Tuning the maximum zone-centre phonon frequency without LO shift of Ba2ZrS4 (I4/mmm) by biaxial strain in the (001) plane

The maximum zone-centre phonon frequency without LO shift of Ba2ZrS4 (I4/mmm) should come to 379.1 cm⁻¹, within 2.0 cm⁻¹. I search over the biaxial strain in the (001) plane, with LDA in SIESTA 5.4.2. Runs are possible at -1, -0.5, 0, +0.5 and +1 % only.

Starting point 0 %. Result: 390.1 cm⁻¹. Above the target. To find the direction, I add a run at +1 %. It gives 367.6 cm⁻¹.

The last two points, joined by a straight line, put the target near +0.49 %. Closest available: +0.5 %. It gives 378.9 cm⁻¹. That is within the tolerance, so I stop here.